Using PBEsol in VASP, candidates among 11 crystals of space group C2 are calculated one by one until one has a mean nearest-neighbour distance within 0.020 Å of 2.359 Å.

Known in advance is the mean atomic mass of every candidate:

```
candidate,mean atomic mass (u)
TaVSi2Ge2,72
Ba3CaPd2O6,63
ZrHf5O2,127
Al4N3F3,21
Cu3PSe2S2,55
ZnCdBi4Se8,118
Cd6TeSe3S2,92
Ti2TaNbV2N6,46
YSc2Ga3N6,39
Li2Ga2TeS3,47
Zr2Zn2Cu3AgSe8,78
```

Among crystals of space group C2, a higher mean atomic mass has mostly gone with a larger mean nearest-neighbour distance in earlier results, so the search uses this as a guide.

First comes Al4N3F3. Its mean nearest-neighbour distance is 1.873 Å.

To bring the value up, Zr2Zn2Cu3AgSe8 is taken next, since its mean atomic mass is higher (78 u). The result is 2.427 Å.

From the last two results, a linear estimate points to a mean atomic mass of about 71 u. Of the remaining crystals, TaVSi2Ge2, at 72 u, is nearest. It gives 2.544 Å.

This is a step in the wrong direction: TaVSi2Ge2 does not follow the rule of thumb, showing that mean atomic mass is not the only factor. The search continues. Since the value is too high, the search moves to a lower mean atomic mass. The choice is Li2Ga2TeS3 (47 u), which gives 2.357 Å.

The search therefore ends here, after four runs, with the crystal that reaches 2.359 Å.